## Matching a required formation energy within crystals that contain tantalum

Among 10 crystals that contain tantalum, the aim is to find one whose formation energy equals -1.191 eV/atom to within 0.090 eV/atom. Candidates are calculated one after another with TPSS in VASP 6.6.1.

The mean atomic mass of each candidate is already known and is listed below.

| candidate | mean atomic mass (u) |
|---|---|
| ScTaGe2O6 (Fm-3m) | 46.72 |
| BaTaAsO2 (P4/mmm) | 85.04 |
| TaMoN (P4/nmm) | 96.97 |
| Ba2TaBiO6 (Fm-3m) | 76.06 |
| Ba2TaAlO6 (P4/mmm) | 57.86 |
| TaCoNiIr (Pmmm) | 122.70 |
| Ba2ScTaO6 (P4/mmm) | 59.66 |
| ScTaPb2O6 (Amm2) | 73.63 |
| YScTaNbO8 (P2) | 44.64 |
| TaN (WC type) | 97.48 |

Among crystals that contain tantalum, a higher mean atomic mass mostly goes with a higher formation energy, according to earlier results. The search makes use of this.

First, BaTaAsO2 is calculated, giving a formation energy of -1.854 eV/atom.

The result lies below the target. The search therefore moves to TaN, whose mean atomic mass is higher at 97.48 u, and obtains -1.199 eV/atom.

With this result the search for a crystal matching -1.191 eV/atom is complete.